**Finding the biaxial strain in the (110) plane that gives BaSrTi2O6 (P4/mmm) a target minimum direct gap**

We want the biaxial strain in the (110) plane at which BaSrTi2O6 (P4/mmm) has a minimum direct gap of 1.824 eV, give or take 0.007 eV. The runs below use PBEsol in GPAW. For this one, runs can be done at 0, +1.2, +2.4 and +3.6 % and nowhere in between.

At 0 % the result is 1.889 eV. Too high on the first try, and that try was already at one end of the range. So the remaining candidates all lie on one side, and the next run uses +2.4 %, giving 1.783 eV. From the last two results, a straight line hits the target at roughly +1.5 %. The nearest setting, +1.2 %, gives 1.828 eV. That is within the tolerance, so the search stops here.